I looked for the biaxial strain in the (010) plane that brings the strain normal to the plane of Co2PdPtO4 (C2/m) to 1.9 %, within 0.2 %, using LDA in Quantum ESPRESSO 7.5. Runs are limited to -2, -1, +1 and +2 %, and no other settings are available.

The first run, at +2 %, gives −1.6 %. The current value is too low, and a crystal that is stretched in a plane usually gets thinner across it. That makes +1 % the sensible next step. It gave −0.8 %. From the last two runs, a linear estimate gives about −2.4 %. The next run is at −2 %, the closest setting available, and it gives 1.9 %. This one is inside the tolerance, which ends the search.

For reference, this table lists every run from above in the order they were done.

```
strain (%)	normal strain (%)
2	-1.6
1	-0.8
-2	1.9
```